Among 13 crystals that contain zinc, one with a formation energy of -1.6252 eV/atom, within 0.0900 eV/atom, is sought. Calculations use MACE-MPA-0 in MACE, one candidate per run.

The candidates and their volumes per atom, from earlier calculations:

\begin{tabular}{lrr}
\hline
candidate & structure & volume per atom (Å³) \\
\hline
Mg5ZnO6 & P2/m & 9.7 \\
Mn5ZnIr2 & Amm2 & 12.9 \\
ZnCd3SeS3 & Amm2 & 25.6 \\
ZnHg3S4 & P-43m & 25.2 \\
MgTi2ZnO6 & R3 & 10.6 \\
ZnBe3TeSe2S & Cm & 19.6 \\
Mg7ZnO8 & Cmmm & 9.7 \\
Lu2ZnS4 & spinel & 22.7 \\
Zn4Hg4Te3SeS4 & P3m1 & 27.6 \\
ZnCuO2 & P-6m2 & 11.4 \\
Zn3Cd3SeS5 & P3m1 & 23.7 \\
V4ZnC3 & P6\_3/mmc & 10.5 \\
MgZn4CdO6 & P2/m & 10.7 \\
\hline
\end{tabular}

For crystals that contain zinc, earlier results link a larger volume per atom to a higher formation energy in most cases. This trend guides which candidate comes next.

Starting with Mg7ZnO8, the calculated formation energy is -2.6621 eV/atom.

The value is too low. Mn5ZnIr2, whose volume per atom is larger at 12.9 Å³, gives -0.1126 eV/atom.

From a straight line through the last two points, the target lies at a volume per atom of roughly 11.0 Å³. MgZn4CdO6, with 10.7 Å³, comes closest and gives -1.5792 eV/atom.

The target is met within the tolerance, and this crystal ends the search.